Runs with PBE in GPAW 26.7.0 are used to determine the biaxial strain in the (100) plane at which CePtSi2 (Cmcm) has a strain normal to the plane of −0.5 %, within 0.1 %. The settings open to calculation are limited to -1, -0.5, +0.5 and +1 %.

Starting at +1 %, the result is −0.9 %. At this stage the result is too low. It is known that a crystal that is stretched in a plane usually gets thinner across it, so the search moved to −0.5 %, which gave 0.5 %. The last two runs, joined by a straight line, reach the target at approximately +0.57 %. The next run is therefore at +0.5 %, which gives −0.5 %. That is close enough to the target of −0.5 %, and the search stops after three runs.